From 14 crystals of space group C2/m, a crystal with a formation energy of -0.9929 eV/atom, within 0.1000 eV/atom, was sought. Each candidate was calculated individually with PBEsol in VASP.

The following table gives the mean atomic mass of each candidate, which was available beforehand.

| candidate | mean atomic mass (u) |
|---|---|
| CdPb3Te4 | 156 |
| YTaO4 | 56 |
| Mg3HgF8 | 35 |
| Pd2Pt3 | 160 |
| Sc2GaInN4 | 41 |
| Cd2GeSn2O8 | 51 |
| La4InCuO8 | 62 |
| ScBiN2 | 70 |
| Fe2PdPt | 103 |
| LaLuS3 | 82 |
| NbAs2 | 81 |
| ZrMoN2 | 54 |
| Cd13Fe | 108 |
| FeRuBi2O6 | 67 |

Earlier results for crystals of space group C2/m showed that those with a higher mean atomic mass mostly had a higher formation energy. This guided the choice of candidates.

Starting with Mg3HgF8, we obtained -2.9928 eV/atom. Since the value fell short of the target, the next candidate had a higher mean atomic mass. This was Fe2PdPt (103 u), which gave -0.0334 eV/atom. Fitting a straight line to the last two points gave a mean atomic mass of roughly 81 u for the target. The candidate nearest to this, NbAs2 (81 u), gave -0.5928 eV/atom. A linear estimate from the two most recent results put the target near a mean atomic mass of 65 u. The closest remaining candidate was FeRuBi2O6, with 67 u, which yielded -1.0337 eV/atom. This value agreed with the target of -0.9929 eV/atom within the tolerance, and the crystal was taken as the one sought.